Screening of crystals of space group R-3m with respect to c-axis Drude plasma energy

Among 12 crystals of space group R-3m, the one with a c-axis Drude plasma energy of 4.112 eV, within 0.200 eV, was sought. The c-axis Drude plasma energy was calculated for one candidate at a time at the r2SCAN level with the unnamed code.

Below, the Fermi velocity known from earlier calculations is tabulated for each of the candidates.

| candidate | mean Fermi velocity (×10⁵ m/s) |
|---|---|
| ZrMoSi2 | 3.70 |
| TiTaSi2 | 4.39 |
| TiTaC2 | 7.14 |
| TiVC2 | 4.27 |
| Pd | 2.38 |
| TiNbC2 | 6.50 |
| CuPt | 7.98 |
| ZrTaC2 | 7.70 |
| VAlC2 | 5.67 |
| AgRu | 3.75 |
| Sc2TeSe | 3.29 |
| YSi2 | 5.77 |

Earlier results for crystals of space group R-3m show that those with a higher Fermi velocity mostly have a higher c-axis Drude plasma energy. This trend was used to guide the choice of candidates.

The first candidate was ZrMoSi2, for which a c-axis Drude plasma energy of 2.445 eV was obtained. The value being below the target, the next candidate was VAlC2, which has a higher Fermi velocity (5.67 ×10⁵ m/s). It gave 4.064 eV. This crystal matches the target of 4.112 eV within the tolerance and was accordingly taken as the result of the search.